Among 15 crystals that contain selenium, I looked for one with a Fermi velocity of 3.3 ×10⁵ m/s, within 0.1 ×10⁵ m/s, calculating the Fermi velocity with PBEsol in CP2K 2026.2 for one candidate at a time.

The table below lists the mean nearest-neighbour distance of each candidate, as known from earlier calculations.

| candidate | mean nearest-neighbour distance (Å) |
|---|---|
| YCoTeSe (P3m1) | 2.6166 |
| NiSe (NiAs type) | 2.4787 |
| ZnCdSe2 (R-3m) | 2.7018 |
| CuGeTeSe (P4/mmm) | 2.7303 |
| Cr2SeS (P3m1) | 2.3814 |
| CoNiSe2 (P-3m1) | 2.4426 |
| TlAgSe2 (I-4m2) | 2.7334 |
| ScCoTeSe (P3m1) | 2.5632 |
| PdSe (NiAs type) | 2.6373 |
| SnSe (P4_2/mmc) | 2.8384 |
| FeSe (NiAs type) | 2.4947 |
| ZnHgSe2 (R-3m) | 2.7047 |
| LuCoTeSe (P3m1) | 2.5984 |
| HgPbTeSe (P4/mmm) | 2.9849 |
| ScSe (rock salt) | 2.7062 |

To choose the next candidate, I relied on earlier results for crystals that contain selenium: those with a larger mean nearest-neighbour distance mostly show a higher Fermi velocity.

For NiSe, the first candidate, the result was 4.1 ×10⁵ m/s. Since this exceeds the target, I turned to a crystal with a smaller mean nearest-neighbour distance, namely Cr2SeS (2.3814 Å), and obtained 3.3 ×10⁵ m/s. This is the crystal I was looking for, so the search ends here.